## Finding a given shear modulus among crystals of space group Pm-3

The aim is to identify, among 10 crystals of space group Pm-3, a crystal with a shear modulus of 82 GPa within 3 GPa, calculating the shear modulus of one candidate after another with PET-MAD-S 1.6 in UPET 0.3.1.

Earlier calculations give the mean nearest-neighbour distance of each candidate, as listed in the table below.

| candidate | mean nearest-neighbour distance (Å) |
|---|---|
| Nb6AlIn | 2.66 |
| AlMo6Sn | 2.53 |
| AlIrMo6 | 2.50 |
| AlPtMo6 | 2.51 |
| Nb6BiSb | 2.71 |
| PtIrMo6 | 2.55 |
| Nb6AuIr | 2.65 |
| RhIrMo6 | 2.54 |
| MgNb6In | 2.73 |
| AlMo6Ge | 2.54 |

Among crystals of space group Pm-3, a larger mean nearest-neighbour distance has generally gone together with a lower shear modulus in earlier results, which helps to decide which candidate to try.

The calculation for Nb6AuIr, the first candidate, yields a shear modulus of 38 GPa.

To bring the result up, a crystal with a smaller mean nearest-neighbour distance is needed, and PtIrMo6, with a mean nearest-neighbour distance of 2.55 Å, gives 75 GPa.

The last two results, taken on a straight line, point to a mean nearest-neighbour distance of about 2.53 Å, so AlMo6Sn is chosen, whose mean nearest-neighbour distance of 2.53 Å is closest among those left. It gives 118 GPa.

That is too high, so a crystal with a larger mean nearest-neighbour distance is chosen next: RhIrMo6, whose mean nearest-neighbour distance is 2.54 Å. It gives 80 GPa.

With this the result falls inside the tolerance, which identifies the crystal that was looked for.